A step-by-step screen of crystals of space group R-3m for a wanted elastic constant C44

This search asks which of 12 crystals of space group R-3m reaches an elastic constant C44 of 108.71 GPa, with a tolerance of 7.00 GPa. The calculations use PET-OMAD-S in UPET and treat the candidates one by one. For each candidate we also know the mean nearest-neighbour distance from previous calculations. These values are collected in the following table.

| candidate | mean nearest-neighbour distance (Å) |
|---|---|
| Ta2VMoC4 | 2.159 |
| RbLaS2 | 3.013 |
| K4PBr | 3.194 |
| Hf2Ti2VN5 | 2.140 |
| KYTe2 | 3.167 |
| TaWGe2 | 2.560 |
| Hf2AlC | 2.434 |
| TiW4 | 2.701 |
| CaPb3Se2S2 | 2.950 |
| InSbS2 | 2.829 |
| BaSiF6 | 1.842 |
| B6Bi | 1.815 |

Earlier work on crystals of space group R-3m shows a trend that helps here, since a larger mean nearest-neighbour distance tends to come with a lower elastic constant C44. Following this trend, we can pick the next candidate more sensibly. We begin with CaPb3Se2S2, whose elastic constant C44 comes out as 42.55 GPa. Since the result is too low, the next candidate should have a smaller mean nearest-neighbour distance. Hf2AlC, at 2.434 Å, gives 76.31 GPa. Estimate by straight line: mean nearest-neighbour distance ≈ 1.939 Å. Next BaSiF6 (1.842 Å): 18.21 GPa. For BaSiF6 the rule of thumb fails, since the value moved away from the target. We keep in mind that the mean nearest-neighbour distance is not all that counts and continue. To bring the value up toward the target, we pick a crystal with a smaller mean nearest-neighbour distance, namely B6Bi with 1.815 Å. It yields 107.42 GPa. With this result we have found the crystal we were after, and no further calculations are needed. In total, the search for 108.71 GPa took four runs.